The biaxial strain in the (001) plane is varied until the in-plane stress of PtMo3 (Pm-3n), calculated with PBEsol in GPAW 26.7.0, lies within 1.000 GPa of 5.130 GPa. Calculations are available only at -2, -1, +1 and +2 %.

The search starts at +2 %, which gives 10.457 GPa. -1 % comes next and gives -6.030 GPa. It was chosen because the value so far is too high and more stretching needs more tensile stress. The last two runs, joined by a straight line, point to about +1.0 %. At +1 %, the nearest available setting, the value is 5.467 GPa. The result is within the tolerance, and no further run is needed.

The following table gives every run in the sequence in which it was carried out.

| strain (%) | in-plane stress (GPa) |
|---|---|
| 2 | 10.457 |
| -1 | -6.030 |
| 1 | 5.467 |